### Hunting for a particular formation energy among crystals that contain barium

Among 10 crystals that contain barium, is there one whose formation energy comes to -2.3146 eV/atom, within 0.0900 eV/atom? The formation energy of each candidate is worked out in turn, using PBEsol in VASP.

Here are the candidates alongside their mean nearest-neighbour distance, as found in earlier calculations.

| candidate | structure | mean nearest-neighbour distance (Å) |
|---|---|---|
| BaCoPtAs2 | I-4m2 | 2.619 |
| BaCaSn2O6 | I-42m | 2.174 |
| BaTi3O6 | P4/mmm | 2.065 |
| BaGeSO2 | P4/mmm | 2.279 |
| Ba4SO3 | Pm-3m | 2.885 |
| BaCaTa2O6 | I-42m | 2.161 |
| Ba2RuPbO6 | P4/mmm | 2.195 |
| BaYMn2O5 | P4/mmm | 2.099 |
| BaSi2 | P4_132 | 2.735 |
| Ba2CdHgO4 | Pmn2_1 | 2.344 |

For crystals that contain barium, past results indicate that the mean nearest-neighbour distance and the formation energy tend to rise together. A larger mean nearest-neighbour distance therefore points to a higher formation energy, which informs the next choice.

The search opens with Ba2CdHgO4, and the result is -1.7049 eV/atom.

The last result is too high. Going to a smaller mean nearest-neighbour distance means BaCaTa2O6, with 2.161 Å, and its result is -2.9297 eV/atom.

Joining the last two results with a straight line gives a mean nearest-neighbour distance of about 2.253 Å for the target, and among the remaining crystals BaGeSO2 (2.279 Å) lies nearest. Its result is -1.5032 eV/atom.

A linear estimate from the two latest results places the target at about 2.212 Å in mean nearest-neighbour distance. Ba2RuPbO6, at 2.195 Å, is the closest remaining candidate, giving -1.7797 eV/atom.

To bring the value down, the next choice has a smaller mean nearest-neighbour distance: BaCaSn2O6, at 2.174 Å, giving -2.2937 eV/atom.

That settles it: this is the crystal that meets the target of -2.3146 eV/atom.